Which of these 9 crystals of three elements reaches a formation energy of −0.631 eV/atom, within 0.100 eV/atom? We find out by running SevenNet-l3i5 in SevenNet on one candidate after another. For reference, these are the mean nearest-neighbour distances of the candidates from earlier calculations.

```
candidate,mean nearest-neighbour distance (Å)
LuYO3 (R-3c),2.18
Co3Ni2Cu (P-3m1),2.47
NaAgO (P4/mmm),2.21
Ge4Sn5Pb (R3m),2.69
CsSnF3 (cubic perovskite),2.59
Ga5CuSe8 (F-43m),2.50
CdPtPb (P-43m),2.88
MgCdTe2 (P3m1),2.83
ScGaO3 (R-3),1.99
```

We can use a trend from earlier results. For crystals of three elements, the formation energy is mostly higher where the mean nearest-neighbour distance is larger.

The first candidate, Co3Ni2Cu, comes out at −0.023 eV/atom.

The value is too high. Going to a smaller mean nearest-neighbour distance, the next candidate is NaAgO at 2.21 Å, giving −0.711 eV/atom.

Close enough to −0.631 eV/atom. This crystal is the one we were after.